This search concerned the share of Te replaced by S needed for Cd4Te3Se (Amm2) to reach a lattice parameter c of 11.78 Å, within 0.05 Å. The lattice parameter c was calculated with Stillinger-Weber, using LAMMPS. Runs could be performed only at 0, 33.3, 66.7 and 100 %.

The search began at 0 %, which gave 12.76 Å. Since the first run was at the limit of the range and gave too high a value, every remaining candidate lay on one side of it. The following run used 33.3 % and returned 12.42 Å.

Drawing a straight line through the last two results placed the target near 96 %. The closest setting available was 100 %, and it gave 11.78 Å. The search was therefore finished, having reached 11.78 Å within the tolerance.